Our goal here: a volume per atom of 6.078 Å³ for BN (wurtzite), within 0.020 Å³, by choosing the right biaxial strain in the (11-20) plane. All runs are done with PET-OMat-S in UPET 0.3.1. You can pick from -2, -1, 0, +1 and +2 %, and no other settings are possible for the runs.

We start at 0 % and get 5.962 Å³.

It helps to remember that stretching a crystal usually gives it more volume. Our value is too low, so +1 % is the next setting on the right side, and it gives 6.072 Å³. This value is close enough to the target, and we stop after two runs.